The search covers 11 crystals with the wurtzite structure, with a target lattice parameter c of 4.6336 Å and a tolerance of 0.0800 Å. Calculations are made with r2SCAN+rVV10 in VASP, one candidate at a time.

Known values of the mean atomic mass for all candidates are as follows.

```
candidate,mean atomic mass (u)
TaN,97.48
BS,21.44
CdSe,95.69
ZnO,40.69
CdS,72.23
AlSb,74.37
GeC,42.32
ZnSe,72.18
PtSi,111.58
HgTe,164.09
SiGe,50.36
```

For crystals with the wurtzite structure, earlier calculations indicate that the lattice parameter c is mostly larger where the mean atomic mass is higher. Candidates are selected with this in mind. For CdS, the first candidate, the lattice parameter c comes out as 6.7473 Å. Too high. A lower mean atomic mass is chosen next, that of ZnO (40.69 u), which yields 5.2075 Å. A straight line through the last two points meets the target at a mean atomic mass of about 28.93 u. The nearest remaining crystal is BS (21.44 u), which gives 4.5807 Å. The crystal sought is thus identified after three runs.